You wanted to know what biaxial strain in the (0001) plane brings the band gap of LaAlH6 (R-3m) to 3.486 eV, give or take 0.006 eV. I ran HSE06 calculations in Quantum ESPRESSO to find out. The crystal structures themselves come from an earlier relaxation with PBEsol. I should mention that I'm limited to -0.5, 0, +0.5 and +1 %, and runs at any other setting aren't possible.

To begin with I did a run at 0 % and got 3.439 eV. Since the result is below the target and one run says nothing about the direction, I ran a second calculation at -0.5 %, which came to 3.483 eV. That falls within the tolerance, so no further runs were needed.